Problem: at which strain along [1-100] under uniaxial stress does the mean nearest-neighbour distance of NiO2 (CdI2 type) reach 1.8533 Å, within 0.0010 Å? Calculations with PET-OMAD-S+D3(BJ) in UPET answer this. The calculations are restricted to the settings -1.6, -0.8, 0, +0.8 and +1.6 %.

The search begins at 0 %, where the value is 1.8561 Å. The current result is too high. It is known that stretching a crystal usually moves its atoms apart. The search therefore moves to -1.6 %, which yields 1.8443 Å. Since the target falls between the values at -1.6 % and 0 %, the run at -0.8 % comes next. The result is 1.8501 Å. Between -0.8 % and 0 % there is no further setting, and the target 1.8533 Å falls between their results. Neither is within the tolerance. The best available setting is 0 %, which gives 1.8561 Å. Interpolating linearly gives an estimate of about -0.37 %.